Finding the biaxial strain in the (110) plane that gives Ti5C2N3 (I4/mmm) a desired density

The question here is at which biaxial strain in the (110) plane the density of Ti5C2N3 (I4/mmm) reaches 5.29 g/cm³, within 0.01 g/cm³. Calculations with PBEsol in Quantum ESPRESSO are used to answer it. Calculations are available only at the following settings: -1, -0.5, 0, +0.5 and +1 %.

We begin at 0 % and obtain 5.33 g/cm³. With the result too high, we can rely on a simple physical fact: stretching a crystal usually lowers its density. The setting that this suggests next is +1 %, and it gives 5.25 g/cm³. Drawing a straight line through the two most recent results, the target lies at roughly +0.50 %. At the nearest setting, +0.5 %, the result is 5.29 g/cm³. This is within the tolerance, so +0.5 %, with 5.29 g/cm³, answers the question after three runs.